Using r2SCAN in GPAW 26.7.0, I calculate the ionisation energy of 15 films that contain tin one by one until one comes to 7.2 eV, within 0.1 eV. From earlier calculations I already know the band gap of every candidate:

```
candidate,crystal structure,film,band gap (eV)
HfNiSn(110),half-Heusler,4.3 Å,0.48
SiGeSn2(11-20),P3m1,"8.4 Å, H-capped",1.17
Sn3TeSeS(11-20),P3m1,4.2 Å,1.33
ZnSn2O3(100),C2/m,8.9 Å,2.20
Cd2Sn3O8(110),C2/m,10.9 Å,1.55
Sn2Pb3S5(010),C2/m,11.7 Å,1.49
GeSnSb2Te5(010),Cm,6.2 Å,0.95
PbSnS2(010),Amm2,8.2 Å,1.42
SnPbTeSe(100),P4/nmm,8.8 Å,0.77
Si3Sn(100),Pmn2_1,"10.1 Å, H-capped",1.21
SnSeS(110),Imma,8.0 Å,1.00
TiSnS4(110),Imma,10.0 Å,1.14
Rb2SnCl6(111),Fm-3m,17.5 Å,3.18
SnO2(110),rutile,13.5 Å,1.39
Si3Ge2SnC2(11-20),P3m1,7.2 Å,0.48
```

In earlier results for films that contain tin, the band gap and the ionisation energy mostly rise together: a larger band gap usually means a higher ionisation energy. I let this guide the search. The first candidate is SnSeS(110), and its ionisation energy comes out as 6.0 eV. This is too low, so I take a crystal with a larger band gap next: Cd2Sn3O8(110), whose band gap is 1.55 eV. It gives 7.0 eV. I need a higher value, so I go to a crystal with a larger band gap. For ZnSn2O3(100), with 2.20 eV, I get 5.1 eV. This does not follow the rule of thumb: the result for ZnSn2O3(100) is further from the target. So band gap is not everything, and the search goes on. Since the value is too low, I move to Rb2SnCl6(111), whose band gap is larger at 3.18 eV. The result is 7.2 eV. That fits 7.2 eV within the tolerance, and the search ends after four runs.